The volume per atom of CaSO4 (F-43m) depends on the pressure, and the task is to find the setting at which it equals 23.938 Å³ within 0.070 Å³. All calculations use SCAN in VASP 6.6.1. It should be kept in mind that the runs are restricted to the settings 0, 1, 2 and 3 GPa.

At 0 GPa, the first run gives a value of 25.311 Å³. So far the value is too high. Since pressure lowers the volume per atom, the next setting should lie on the side that corrects this, and 1 GPa was chosen. It gave 24.825 Å³. Drawing a straight line through the last two runs places the target near 2.8 GPa. The closest setting that can be used is 3 GPa, and there the result is 23.975 Å³. With 23.975 Å³ at 3 GPa, the target of 23.938 Å³ is met, after three runs in total.

The runs discussed so far are summarised in the table below, which keeps the order in which they were performed.

| pressure (GPa) | volume per atom (Å³) |
|---|---|
| 0 | 25.311 |
| 1 | 24.825 |
| 3 | 23.975 |